**Finding the strain along [111] under uniaxial stress that gives SiC (zinc blende) the wanted density**

We look for the strain along [111] under uniaxial stress that brings the density of SiC (zinc blende) to 3.249 g/cm³, with a tolerance of 0.008 g/cm³. The calculations use PBE as implemented in VASP 6.6.1. The calculations are limited to a fixed set of settings, namely -3, -1.5, 0, +1.5 and +3 %.

We start at +3 %, which gives 3.092 g/cm³. It is well established that stretching a crystal usually lowers its density. With the current value too low, the sensible next choice is +1.5 %, and it yields 3.132 g/cm³. A straight line through the last two runs reaches the target at about -2.9 %. The nearest available setting is -3 %, which gives 3.249 g/cm³. The result falls within the tolerance, which completes the search in three runs.